## TiO2 (P6_3/mmc): finding the pressure that gives a chosen mean nearest-neighbour distance

Which pressure brings the mean nearest-neighbour distance of TiO2 (P6_3/mmc) to 1.8096 Å, within 0.0020 Å? Calculations with PBEsol+U, carried out in SIESTA, settle this. Calculations can be run only at the settings 0, 2, 4, 6 and 8 GPa.

We begin at 4 GPa. The result is 1.7980 Å. The current value is too low. Since pressure usually brings the atoms closer together, the setting should move accordingly. The next run uses 2 GPa. Its value is 1.8096 Å. This lies within the tolerance. The search ends here.